At which pressure does the lattice parameter a of Zn5SeS4 (R3m) come to 3.6757 Å, within 0.0080 Å? We answer this with PBEsol calculations in VASP. The settings we can compute are limited to 0, 3, 6 and 12 GPa.

To begin with, we calculate at 0 GPa and get 3.8251 Å. With the value too high at this point, the physics helps: pressure usually shortens the lattice parameters. Following that, the next setting is 6 GPa, which gave 3.7379 Å.

A linear estimate based on the last two runs gives about 10.3 GPa. The closest available choice is 12 GPa, which yields 3.6704 Å. This is close enough to the target of 3.6757 Å, and the search ends after three runs.